Debye temperature of YB2 (P6/mmm) as a function of share of Y replaced by Hf

A series of PBEsol calculations with the unnamed plane-wave code was used to identify the share of Y replaced by Hf at which the Debye temperature of YB2 (P6/mmm) comes to 766 K, within 4 K. Calculations are available only at the following settings: 0, 33.3, 66.7 and 100 %.

An initial calculation at 100 % yields 719 K. The first run used the extreme setting and returned a value that was too low. This left settings on a single side of it, of which 33.3 % was tried next. The result was 764 K. The result is within the tolerance, so no further runs were required.